**Finding the strain along a shortest lattice vector under uniaxial stress that sets the minimum direct gap of HfS2 (single layer)**

For HfS2 (single layer), the strain along a shortest lattice vector under uniaxial stress is changed until the minimum direct gap is 1.91 eV, within 0.01 eV. All runs are done with PBEsol in VASP. Only the values 0, +1, +2 and +4 % can be sampled in the calculations.

A first run at 0 % yields 1.99 eV. Run one used the outermost setting, and the value came out too high. The remaining settings are all on one side. The search moved to +2 %. This run gave 1.84 eV. A linear estimate from the last two runs puts the target near +1.1 %. The closest setting is +1 %. It gives 1.91 eV. This value is close enough to the target. The search is complete after three runs.